## Finding a crystal with a given mean nearest-neighbour distance among crystals that contain bismuth

This search goes through 15 crystals that contain bismuth to find one with a mean nearest-neighbour distance of 2.32 Å, within 0.04 Å. Candidates are calculated one by one with PBEsol, using VASP. The following table shows each candidate with its known mean atomic mass.

| candidate | mean atomic mass (u) |
|---|---|
| ErNiBi (half-Heusler) | 145 |
| Ta2BiPTe4O4 (Cm) | 98 |
| Hg2BiI (P3m1) | 184 |
| B12BiSb2As3P6 (Pm) | 41 |
| GaBiTe3 (C2/m) | 132 |
| GdBi2ClO4 (P4/mmm) | 84 |
| Au2Bi (P6_3/mmc) | 201 |
| GeSnBi2Te5 (Cm) | 139 |
| RbBi2 (cubic Laves) | 168 |
| Lu2BiP (P4/nmm) | 147 |
| Ba2BiSbO6 (R-3) | 70 |
| AgBi (P4/mmm) | 158 |
| Sc2InBiN4 (P4/mmm) | 59 |
| K2BiSbF12 (Cmmm) | 40 |
| Na2NdBiSb (P4/nmm) | 104 |

Among crystals that contain bismuth, a higher mean atomic mass mostly goes with a larger mean nearest-neighbour distance, as earlier results show. We use this to choose among the candidates.

1. First, Hg2BiI is calculated. The result is a mean nearest-neighbour distance of 2.94 Å.
2. To lower the result, we choose a lower mean atomic mass. The candidate Na2NdBiSb (104 u) gives 3.03 Å.
3. Against the expected tendency, Na2NdBiSb moved the result away from the target. The mean atomic mass alone does not determine the outcome. The search goes on. To lower the result, we choose a lower mean atomic mass. The candidate K2BiSbF12 (40 u) gives 2.04 Å.
4. Linear estimate from the last two results: mean atomic mass about 58 u. The nearest remaining candidate, Sc2InBiN4 at 59 u, gives 2.34 Å.

The result lies within the tolerance around the target, which makes this crystal the answer to the search.